We want to find the biaxial strain in the (001) plane at which LiAgGeS3 (P2_1) has a minimum direct gap of 2.77 eV, give or take 0.01 eV. The runs use GLLB-SC in GPAW 26.7.0. Before these calculations, the crystal structures had been relaxed with PBE. You can choose from -1, 0, +1 and +2 %. Other settings cannot be run.

The first run, at 0 %, gives 2.95 eV. That is too high, and one run does not tell us which way to go, so we try +1 % next. It gives 2.86 eV. Going by a straight line through the two latest results, the target should be at roughly +2.0 %. So we take +2 %, the nearest available, and obtain 2.77 eV. At +2 % we reach 2.77 eV, so the target is met. In all, three runs were needed.